### Setting the density of CdZnS2 (R3m) by adjustment of the biaxial strain in the (0001) plane

We seek the biaxial strain in the (0001) plane at which CdZnS2 (R3m) attains a density of 4.72 g/cm³, within 0.01 g/cm³, using AM05 calculations in VASP. Calculations are, however, available only at -3, -2, -1 and 0 %, so the answer must be drawn from these settings alone.

We begin at 0 %, which gives 4.53 g/cm³. It is known that stretching a crystal usually lowers its density. As the result obtained so far is too low, the search moves accordingly to -2 %, where the value is 4.65 g/cm³.

On a linear estimate, the target should be met at approximately -3.2 %. The closest setting on offer is -3 %, and there the result is 4.72 g/cm³. The target of 4.72 g/cm³ is thereby met to within the tolerance, and the search stops here.